Which of 11 films that contain tungsten has a density of states near the Fermi level of 0.94 states/eV per atom, to within 0.03 states/eV per atom? To answer this, candidates are calculated one after another with PBEsol, using VASP. For each candidate, the mean nearest-neighbour distance has been determined in earlier calculations. These values are as follows.

```
candidate       crystal structure                     film  mean nearest-neighbour distance (Å)
NbWSi4(100)                  C2/m                    4.0 Å                                2.512
AgW3(111)              Cu3Au type                    6.9 Å                                2.728
WP(001)                      Pnma                   12.5 Å                                2.444
RhW(100)                     Pmma                    6.6 Å                                2.643
HfWCN(11-20)                 P3m1                    8.9 Å                                2.108
AlWN2(11-20)                 P3m1                    4.5 Å                                1.867
Hf3W(10-10)                     –   11 Å, W at the surface                                2.831
NbWSi2Ge2(100)                  –  12 Å, Ge at the surface                                2.600
TiAl4W(010)                  Amm2                    7.6 Å                                2.670
TaW3(110)                   Fm-3m                    4.5 Å                                2.609
TaW(100)                     C2/m                    6.4 Å                                2.659
```

The choice among the candidates draws on earlier results for films that contain tungsten, in which those with a larger mean nearest-neighbour distance mostly also have a higher density of states near the Fermi level.

The search started from NbWSi2Ge2(100), for which the calculated density of states near the Fermi level is 0.57 states/eV per atom.

Since the value falls short of the target, the next candidate was chosen with a larger mean nearest-neighbour distance. This is Hf3W(10-10), at 2.831 Å, and the result was 1.39 states/eV per atom.

From a linear estimate through the last two points, a mean nearest-neighbour distance of about 2.704 Å is expected to meet the target. AgW3(111), with 2.728 Å, lies closest, and it gave 1.27 states/eV per atom.

As the value is too high, the search moved to a smaller mean nearest-neighbour distance, taking RhW(100) (2.643 Å). The outcome was 0.96 states/eV per atom.

The result matches the target of 0.94 states/eV per atom, so this is the crystal that was looked for.